Among 9 crystals of three elements, we look for a longitudinal speed of sound of 4.98 km/s. A deviation of up to 0.09 km/s is accepted. Candidates are calculated one by one with LDA, using VASP.

We already have the mean atomic mass for all candidates. They are listed here.

```
candidate  structure  mean atomic mass (u)
ZnBeSe2        P-4m2                  58.1
TiInCu2      Heusler                  72.4
BaAgAs      P6_3/mmc                 106.7
Sb4Te5Se        C2/m                 120.4
Zn5TeSe4         R3m                  77.0
Ga3As2P        I-4m2                  65.0
TiWO4          I-4m2                  49.3
Al2CoIr       P4/mmm                  76.3
HfTi2Fe       P4/mmm                  82.5
```

Among crystals of three elements, earlier results link mean atomic mass and longitudinal speed of sound: those with a higher mean atomic mass mostly have a lower longitudinal speed of sound. This helps us pick. We calculate Sb4Te5Se first. It gives 3.45 km/s. Too low. We move to a lower mean atomic mass and pick HfTi2Fe, whose mean atomic mass is 82.5 u. This gives 5.01 km/s. The result is within the tolerance of the target. We have found the crystal.